My question here is simple: what biaxial strain in the (001) plane brings the strain normal to the plane of TiN (rock salt) to −1.789 %, give or take 0.200 %? To find out, I ran GFN1-xTB calculations in tblite 0.8.0. I could only run the calculations at -2, -1, +1 and +2 %, so the answer has to come from those settings.

I began with +1 %, which gives −0.889 %. So far the value was too high. It is well established that a crystal that is stretched in a plane usually gets thinner across it, so the next setting to try was +2 %, and it gave −1.737 %. This falls within the tolerance, and I stopped there.